The aim is to find the volume per atom at which HfC (CsCl type) attains a pressure of -17.3 GPa, to within 0.4 GPa. Calculations with PBE in VASP 6.6.1 provide the answer. Only the settings 8.296, 10.985, 11.534, 11.647, 11.962, 12.185, 12.236, 12.45, 12.794, 13.06, 13.359 and 13.426 Å³ enter the calculations, so the answer must come from among them.

Starting at 10.985 Å³, we find 24.4 GPa.

The value so far is too high. Since a smaller volume means a higher pressure, the search moves to 12.236 Å³, which gives -1.9 GPa.

A straight line through the last two runs reaches the target at about 12.969 Å³. The nearest available setting is 13.06 Å³, and it gives -13.2 GPa.

The two most recent runs define a straight line that meets the target at about 13.359 Å³. The run at 13.359 Å³, the nearest available setting, gives -16.0 GPa.

From the last two runs, a linear estimate gives about 13.498 Å³. The nearest setting we can use is 13.426 Å³, which yields -17.1 GPa.

With this result inside the tolerance, the search concludes.